The question was at which biaxial strain in the (100) plane the density of ZrPtSe4 (P2/c) reaches 7.44 g/cm³, within 0.01 g/cm³. We answered it with PBE+D3(BJ) calculations in the unnamed plane-wave code. Calculations could be set up at -1, -0.5, 0, +0.5 and +1 % and at no other settings.

Starting at 0 %, we obtained 7.40 g/cm³.

Because stretching a crystal usually lowers its density and the last result was too low, the next setting followed directly: -0.5 %. Its run gave 7.44 g/cm³.

With that, the target was met and the search was closed.